Which of these 8 crystals of space group Cm that contain nitrogen has a minimum direct gap of 0.921 eV, within 0.070 eV? We calculate the minimum direct gap one candidate at a time with LDA in CP2K 2026.2. Before these calculations, the structures had been relaxed with PBE.

The mean atomic mass of each candidate is already known and listed here.

\begin{tabular}{lr}
\hline
candidate & mean atomic mass (u) \\
\hline
Al5GaN6 & 24.1 \\
YAl3In4N8 & 46.3 \\
Y2Sc3InN6 & 42.6 \\
Sc2AlGaIn2N6 & 41.7 \\
Al3GaIn4N8 & 45.1 \\
ScAlGa2N4 & 33.4 \\
AlGaInN3 & 42.3 \\
YSc2AlIn2N6 & 43.3 \\
\hline
\end{tabular}

In earlier results for crystals of space group Cm that contain nitrogen, the minimum direct gap was mostly smaller where the mean atomic mass was higher. This tells us which candidate to try next.

We start with Al5GaN6: 3.615 eV.

Since that is too high, we choose YSc2AlIn2N6, with a higher mean atomic mass of 43.3 u, and obtain 1.801 eV.

Too high. We move to a higher mean atomic mass and take YAl3In4N8, with 46.3 u, which gives 0.888 eV.

That matches the target 0.921 eV within the tolerance, so this is the crystal we wanted.